Calculations with GLLB-SC in GPAW are used to establish the pressure that gives InCuCl4 (P2/m) a minimum direct gap of 2.66 eV, to within 0.01 eV. All crystal structures had first been relaxed with PBE+D3(BJ) before the values were calculated. Calculations are available only at the settings 0, 2, 4 and 8 GPa.

The first run, at 0 GPa, gives 2.62 eV. The first run was made at an extreme of the available settings, and the value obtained was too low. Only the settings on one side therefore remain, and 2 GPa is taken next. It gives 2.68 eV. Between the neighbouring settings 0 GPa and 2 GPa no further setting is available, and the target of 2.66 eV falls between their results. Neither result is within the tolerance. The best approximation is 2.68 eV, obtained at 2 GPa. By interpolation along a straight line, the target would be reached at about 1.3 GPa.